For MgCdCl4 (single layer), we look for the biaxial strain in its plane at which the mean nearest-neighbour distance comes to 2.626 Å, allowing a deviation of 0.002 Å. Each run uses RPBE in SIESTA. Calculations are available only at the following settings: 0, +0.8, +1.6 and +3.2 %.

To start, we try 0 %, which gives 2.610 Å. Recall that stretching a crystal usually moves its atoms apart. The value so far being too low, the next run takes +0.8 %, and the result is 2.617 Å. The linear estimate from the last two runs is about +1.83 %. Taking the nearest setting, +1.6 %, we find 2.625 Å. This is within the tolerance, so the search ends.

The table below lists every run described above, in the order in which it was made.

```
strain (%),mean nearest-neighbour distance (Å)
0,2.610
0.8,2.617
1.6,2.625
```